In this example, the pressure is sought at which the lattice parameter c of Hg2BiCl (R3m) reaches 20.6229 Å, within 0.0600 Å. The question is answered by calculations with PET-OMat-S in UPET. Runs are restricted to a fixed set of settings, namely 0, 0.5, 1 and 1.5 GPa.

The first run is made at 0.5 GPa, and a value of 21.4481 Å is obtained.

So far the result is too high. It is known that pressure usually shortens the lattice parameters. Accordingly, 1.5 GPa is tried next, and 20.6468 Å is obtained. The target is therefore met within the tolerance, and the search ends here after two runs.